**Setting the lattice parameter a of Cd5Se2S3 (Cm) by varying the share of Cd replaced by Zn**

Sought: the share of Cd replaced by Zn that brings the lattice parameter a of Cd5Se2S3 (Cm) to 14.15 Å, within 0.06 Å. Each run uses PET-OMat-S in UPET. The available settings are 0, 40, 60, 80 and 100 %. No other setting can be run.

Starting at 80 %, the result is 13.27 Å. That is too low, and one run does not show which way to go, so a second run follows at 60 %. It gives 13.49 Å. The last two runs, joined by a straight line, point to about 0 %. At 0 %, the nearest available setting, the result is 14.18 Å. Since the result is within the tolerance, the search ends.